**Finding the strain along [111] under uniaxial stress that gives Ba (bcc) a target density**

This search looks for the strain along [111] under uniaxial stress that brings the density of Ba (bcc) to 3.900 g/cm³, to within 0.008 g/cm³, using optB86b-vdW calculations in VASP. Only the settings -2.4, -1.2, 0, +1.2 and +2.4 % are supported for runs.

A first calculation at +2.4 % gives 3.828 g/cm³.

The current value is too low. Since stretching a crystal usually lowers its density, the next run uses 0 %, which gives 3.904 g/cm³. This is within the tolerance of the target, and the search ends after two runs.